The question is which of 14 crystals that contain gallium has a minimum direct gap of 1.720 eV, within 0.060 eV. The minimum direct gap is calculated for one candidate at a time with HSE06@PBE in GPAW. All calculations used structures that had previously been relaxed with PBE+D3(BJ).

Values of mean atomic mass, already available for each candidate, are as follows.

```
candidate,mean atomic mass (u)
Ga7InSe4S4 (Cm),65
Ga3In3Te2Se4 (Cm),94
Ga3In3TeSe5 (Cm),90
GaIn3Se3S (Pm),85
GaIn5Se6 (Cm),93
GaB3PN3 (Pmm2),22
GaB5P2N4 (Cm),20
Ga3InSe2S2 (Pm),68
GaN (zinc blende),42
AlGaIn4Se3S3 (Cm),74
Ga4Te2SeS (Pm),81
AlGaIn2Se3S (P3m1),74
GaInS2 (Pm),62
Ga8SeS7 (P3m1),54
```

Earlier results show a trend for crystals that contain gallium: those with a higher mean atomic mass mostly have a smaller minimum direct gap. Candidates are chosen with this in mind.

The first candidate is Ga8SeS7, with a calculated minimum direct gap of 2.367 eV. Because the result lies above the target, the choice falls on a crystal with a higher mean atomic mass, namely Ga4Te2SeS (81 u). The calculated value is 1.179 eV. The straight line defined by the two most recent results reaches the target at a mean atomic mass near 69 u. Accordingly, Ga3InSe2S2 is calculated next, its mean atomic mass of 68 u being the closest among those left. The result is 1.708 eV. This satisfies the tolerance, so the crystal is the one sought. The search required three runs in total.